## Finding the share of Au replaced by Ag at which Au (fcc) reaches a target maximum zone-centre vibration frequency

To locate the share of Au replaced by Ag at which Au (fcc) attains a maximum zone-centre vibration frequency of 148.4 cm⁻¹ within 2.0 cm⁻¹, we performed PET-OMAD-S calculations in UPET at several settings. Runs are available at 0, 25, 50, 75 and 100 % and at no other setting.

At 75 %, the starting point of the search, the result is 168.9 cm⁻¹. Since the value is too high and a single point cannot indicate which way to proceed, a second run at 100 % follows. It gives 174.1 cm⁻¹. Because the change took the value further from the target, the search turns to 50 %, on the other side, which yields 160.9 cm⁻¹. Drawing a straight line through the two most recent results, we estimate that the target is reached near 3 %. We therefore run at 0 %, the closest available setting, and obtain 145.1 cm⁻¹. The results at 0 % and 50 % lie on opposite sides of the target. We therefore try 25 %, in between, and obtain 152.8 cm⁻¹. Since 0 % and 25 % are adjacent settings whose results bracket the target of 148.4 cm⁻¹, and neither result falls within the tolerance, the search closes without success. The best available choice is 0 %, at 145.1 cm⁻¹, and the straight line joining the two results meets the target at about 11 %.

For reference, all runs are summarized below in the order in which they were made.

```
share replaced (%)  max. vibration at Γ (cm⁻¹)
75                                       168.9
100                                      174.1
50                                       160.9
0                                        145.1
25                                       152.8
```